At what pressure does the Fermi velocity of VAlGe2 (R3m) reach 3.06 ×10⁵ m/s, within 0.04 ×10⁵ m/s? We answer this with PBEsol calculations in VASP. The settings open to us are limited to 0, 5, 10 and 20 GPa.

A first calculation at 5 GPa yields 2.34 ×10⁵ m/s. The value lies below the target, so a second point at 20 GPa was calculated to fix the direction. It gives 3.03 ×10⁵ m/s. Close enough to 3.06 ×10⁵ m/s, so the search is complete.